CaF2 (fluorite): adjusting pressure to reach a set minimum optical phonon frequency

Task: find the pressure at which the minimum optical phonon frequency of CaF2 (fluorite) reaches 294.96 cm⁻¹, within 5.00 cm⁻¹. Calculations with PET-OMAD-S in UPET answer this. Runs are possible only at 0, 4, 8 and 16 GPa.

The first run, at 0 GPa, gives 250.12 cm⁻¹. Already at an end of the range, the first run gave a value that is too low. That leaves settings on one side only. Next is 4 GPa, which gives 281.16 cm⁻¹. That step moved toward the target, not far enough. A run at 16 GPa yields 347.17 cm⁻¹. A straight line through the last two runs reaches the target near 6.5 GPa. The nearest available setting is 8 GPa, which gives 303.93 cm⁻¹. Between 4 GPa and 8 GPa, two neighbouring settings, the result passes 294.96 cm⁻¹. Neither is close enough. 8 GPa is nearest, with 303.93 cm⁻¹. By a straight line, the target would be reached at about 6.4 GPa.